Finding the biaxial strain in the (001) plane that gives Cs3Rb3Br2O2 (Fmmm) a target volume per atom

At which biaxial strain in the (001) plane does the volume per atom of Cs3Rb3Br2O2 (Fmmm) come to 39.5 Å³, within 0.1 Å³? Calculations with SevenNet-l3i5 in SevenNet answer the question. For this question, the data set offers runs at -1.5, 0, +1.5 and +3 % and nowhere else.

Starting at 0 %, the calculation gives 37.9 Å³. Because the value is too low and stretching a crystal usually gives it more volume, the search chooses +3 % next. That run returns 39.5 Å³. The target, 39.5 Å³, is reached within the tolerance, and the search stops.